This page follows a search among 10 crystals that contain niobium for a density of states at the Fermi level of 0.456 states/eV per atom, within 0.020 states/eV per atom. Each candidate gets its own PBE calculation in the unnamed plane-wave code.

For each candidate, we already know the mean nearest-neighbour distance from previous calculations. The table collects these values.

| candidate | mean nearest-neighbour distance (Å) |
|---|---|
| Nb2S5 (I4/mmm) | 2.3365 |
| Ti3NbSi2Ge2 (Pm) | 2.5946 |
| NbW (Cmmm) | 2.7974 |
| TiNbGe2 (Amm2) | 2.7393 |
| NbV3C4 (Pm-3m) | 2.1294 |
| TaNb (Cmmm) | 2.8678 |
| NbW2C3 (P-3m1) | 2.1889 |
| NbAlMo2 (Heusler) | 2.7544 |
| HfNbPb2O6 (P4mm) | 2.1481 |
| Nb2S5 (C2/m) | 2.3029 |

The choice of candidates follows earlier results for crystals that contain niobium, in which those with a larger mean nearest-neighbour distance mostly show a higher density of states at the Fermi level.

For Nb2S5 (C2/m), the first candidate, we get 0.025 states/eV per atom. Since the value is too low, we try Ti3NbSi2Ge2, which has a larger mean nearest-neighbour distance (2.5946 Å). It gives 0.638 states/eV per atom. Since the value is too high, we try Nb2S5 (I4/mmm), which has a smaller mean nearest-neighbour distance (2.3365 Å). It gives 0.450 states/eV per atom. That makes this crystal the one we want, and we stop here.